In this exercise, the strain along [110] under uniaxial stress is varied until the band gap of ZnSe (zinc blende) lies within 0.005 eV of 2.388 eV. The band gap is calculated with HSE06 in the unnamed plane-wave code. The crystal structures were relaxed beforehand with r2SCAN, a different method from the one used for these values. The settings that can be run are 0, +0.75, +1.5 and +2.25 %, and nothing in between.

At +2.25 %, the first run gives 2.321 eV. Since the starting setting was an extreme one and its result came out too low, the search can only move in one direction. Trying +0.75 % gives 2.391 eV. With this, the result is within the tolerance and we stop after two runs. Exactly 2.388 eV corresponds, by interpolation between the runs, to about +0.814 %.